Among 11 crystals that contain oxygen, the one with a minimum direct gap of 3.36 eV is to be found, to within 0.09 eV. The candidates are calculated one at a time in GPAW with HSE06@PBE. A different method, PBEsol, had been used to relax the crystal structures before these calculations were made.

The table below gives the known mean atomic mass of all candidates.

| candidate | mean atomic mass (u) |
|---|---|
| MgZnO2 (P-4m2) | 30 |
| NaICl2O2 (Cmcm) | 42 |
| In2O3 (R-3) | 56 |
| KNbO3 (cubic perovskite) | 36 |
| Mg2Hg2OF6 (Pmmn) | 53 |
| Hf2Sb2O7 (Fd-3m) | 65 |
| LiBiO3 (R3c) | 53 |
| Mg5SnO6 (Cm) | 28 |
| TaNbAg2O6 (R-3) | 59 |
| SiPbO4 (Pmn2_1) | 50 |
| NaClO3 (P2_1/m) | 21 |

For crystals that contain oxygen, the mean atomic mass and the minimum direct gap have mostly moved in opposite directions in earlier results: a higher mean atomic mass went with a smaller minimum direct gap. The next candidate is chosen on this basis. First, KNbO3 is calculated, and a value of 4.06 eV is found. The value is too high. The next candidate is therefore NaICl2O2, whose mean atomic mass of 42 u is higher, and 4.11 eV is found for it. For NaICl2O2, the result moved away from the target rather than towards it. It can be seen that mean atomic mass is not the only thing that matters. The search is therefore carried on. A higher mean atomic mass should bring the value down, so Mg2Hg2OF6 is chosen, with 53 u. Its result is 3.63 eV. The next candidate is chosen with a straight line through the last two results, which meets the target at a mean atomic mass of about 59 u. This is closest to TaNbAg2O6 (59 u), which gives 3.53 eV. This result is too high, so a crystal with a higher mean atomic mass is chosen next: Hf2Sb2O7, whose mean atomic mass is 65 u. It gives 3.29 eV. This crystal is therefore the one that was looked for, and the search is complete.